To identify which of 10 crystals of space group R3m has a maximum zone-centre phonon frequency without LO shift of 268.8 cm⁻¹, within 20.0 cm⁻¹, candidates are calculated singly with rev-vdW-DF2 in Quantum ESPRESSO 7.5.

Earlier calculations give the following values of volume per atom for the candidates.

| candidate | volume per atom (Å³) |
|---|---|
| MoTe2 | 25.745 |
| PtSiSnC | 15.408 |
| MoSe2 | 20.569 |
| BAsN2 | 12.270 |
| MoS2 | 17.850 |
| In2SeS | 28.218 |
| BiSbSe3 | 28.070 |
| GeTe | 27.509 |
| Al2SeS | 23.507 |
| In2TeSe | 32.991 |

As a guide, earlier data on crystals of space group R3m show that the maximum zone-centre phonon frequency without LO shift is mostly lower for those whose volume per atom is larger.

For BAsN2, the first candidate, the maximum zone-centre phonon frequency without LO shift comes out as 974.2 cm⁻¹.

Too high. Moving to a larger volume per atom, the next candidate is In2SeS (28.218 Å³), with a result of 259.2 cm⁻¹.

This crystal therefore meets the criterion, and the search stops after two runs.